I want to find which of 11 crystals with the cubic perovskite structure has an effective hole mass of 0.314 mₑ, within 0.040 mₑ. I calculate the effective hole mass one candidate at a time with r2SCAN in VASP.

The band gap of each candidate is known from earlier calculations:

\begin{tabular}{lr}
\hline
candidate & band gap (eV) \\
\hline
LuGaO3 & 3.5 \\
CaLiH3 & 1.8 \\
HfSnO3 & 2.1 \\
TlGeI3 & 0.3 \\
SrTiO3 & 2.3 \\
CsCaH3 & 3.6 \\
CsSrH3 & 3.2 \\
CsBaH3 & 2.6 \\
LuYO3 & 1.2 \\
YGaO3 & 3.3 \\
NaGeI3 & 0.4 \\
\hline
\end{tabular}

In earlier results for crystals with the cubic perovskite structure, the band gap and the effective hole mass mostly rise together, with a larger band gap usually meaning a larger effective hole mass. This guides my choice. The first candidate is LuGaO3, and its effective hole mass comes out as 0.799 mₑ. Too high, so I move to a smaller band gap and pick HfSnO3 (2.1 eV). The result is 0.413 mₑ. Drawing a straight line through the two most recent results, the target corresponds to a band gap of roughly 1.7 eV. Of the candidates left, CaLiH3 (1.8 eV) is nearest, and its result is 0.314 mₑ. This is the crystal I was looking for.